Finding the shear strain between [100] and [010] that gives CdZnS2 (Cm) a set band gap

The band gap of CdZnS2 (Cm) depends on the shear strain between [100] and [010]. We look for the setting that gives 2.78 eV, within 0.01 eV. Each run uses GLLB-SC in GPAW. The crystal structures come from an earlier relaxation with PBEsol. We can run the calculation only at 0, +1.8, +3.6 and +5.4 %.

At 0 % the calculation gives 2.89 eV. The first run used a setting at one end of the range and gave a value that is too high. Only settings on one side remain. The next run therefore uses +1.8 %, which gives 2.87 eV. The change helps, but too little. The next run goes further, to +3.6 %, and yields 2.82 eV. We draw a straight line through the last two results. It hits the target near +5.0 %. We run at +5.4 %, the closest setting, and get 2.78 eV. This is close enough. We end the search here.